### Identifying one of the crystals of two elements with a specified cohesive energy

Among 12 crystals of two elements, a crystal with a cohesive energy of 3.6 eV/atom is sought, within a tolerance of 0.1 eV/atom. Each candidate is calculated in turn, with RPA@HF in VASP. The geometries were not relaxed in these calculations but taken from an earlier relaxation with r2SCAN. The mean atomic mass of each candidate, known beforehand, is given in the table below.

<table>
<tr><th>candidate</th><th>mean atomic mass (u)</th></tr>
<tr><td>Ga2Se3 (Imm2)</td><td>75</td></tr>
<tr><td>GaAs (wurtzite)</td><td>72</td></tr>
<tr><td>AlP (P4_2/mnm)</td><td>29</td></tr>
<tr><td>CaF2 (fluorite)</td><td>26</td></tr>
<tr><td>K2O (antifluorite)</td><td>31</td></tr>
<tr><td>BaAs (P-6m2)</td><td>106</td></tr>
<tr><td>SrO2 (I4/mmm)</td><td>40</td></tr>
<tr><td>GaN (rock salt)</td><td>42</td></tr>
<tr><td>GaP (wurtzite)</td><td>50</td></tr>
<tr><td>AlN (rock salt)</td><td>20</td></tr>
<tr><td>Al2O3 (Cmc2_1)</td><td>20</td></tr>
<tr><td>InP (zinc blende)</td><td>73</td></tr>
</table>

For crystals of two elements, previous results indicate that the cohesive energy is mostly lower when the mean atomic mass is higher. This is used to order the candidates. Starting with Ga2Se3, the result was 3.1 eV/atom. The value lies below the target. The next calculation was for GaAs, which has a lower mean atomic mass (72 u), and the result was 3.0 eV/atom. Against expectation, GaAs gave a result further from the target. The mean atomic mass does not account for everything, and the search goes on. As the value is too low, the search moved to a lower mean atomic mass, choosing GaP (50 u). The calculation gave 3.4 eV/atom. The straight line through the two latest results met the target at a mean atomic mass of about 39 u, and SrO2, at 40 u, was the nearest candidate left. It gave 4.1 eV/atom. A linear estimate from the last two results placed the target at a mean atomic mass of about 47 u. The nearest candidate left was GaN (42 u), which gave 3.6 eV/atom. This identifies the crystal in question, and no further candidates were examined.